Solving for strain along [110] under uniaxial stress: the volume per atom of InSb (zinc blende)

At which strain along [110] under uniaxial stress does the volume per atom of InSb (zinc blende) reach 35.62 Å³, within 0.03 Å³? r2SCAN calculations in VASP answer this. Runs are possible at 0, +1.2, +2.4 and +3.6 %, and at no other setting.

The search begins at 0 %, which gives 35.26 Å³. The current result is too low. We use the fact that stretching a crystal usually gives it more volume and choose +1.2 % as the next setting. This run gives 35.47 Å³. A straight line through the last two runs reaches the target at about +2.1 %. The nearest available setting, +2.4 %, gives 35.64 Å³. We accept this result, since it falls within the tolerance around the target 35.62 Å³. The search ends after three runs.